We look among 12 crystals of three elements for one with a minimum direct gap of 3.02 eV, within 0.10 eV. The minimum direct gap is calculated for one candidate at a time, with LDA in Quantum ESPRESSO 7.5. The mean nearest-neighbour distance of the candidates, from earlier calculations, is listed below.

```
candidate         mean nearest-neighbour distance (Å)
Si3SnO8 (C2)                                     1.64
MoSeS (P6_3mc)                                   2.42
WPbO4 (I4_1/a)                                   1.92
KNbO3 (P4mm)                                     2.09
CdPbSe2 (R3m)                                    2.67
Cd4SeS3 (P3m1)                                   2.51
BaTiO3 (Amm2)                                    2.07
ScAlN2 (P4/mmm)                                  2.13
ScInN2 (Pmmn)                                    2.22
NaGaSe2 (I4/mcm)                                 2.59
MgGa2O4 (spinel)                                 1.96
KYO2 (R-3m)                                      2.38
```

The choice follows a trend from earlier results for crystals of three elements: where the mean nearest-neighbour distance is larger, the minimum direct gap is mostly smaller. The search begins with Cd4SeS3, which gives 0.63 eV. Since this is too low, a crystal with a smaller mean nearest-neighbour distance is taken next: WPbO4, with a mean nearest-neighbour distance of 1.92 Å, which gives 3.04 eV. The tolerance is met. The search is complete after two runs.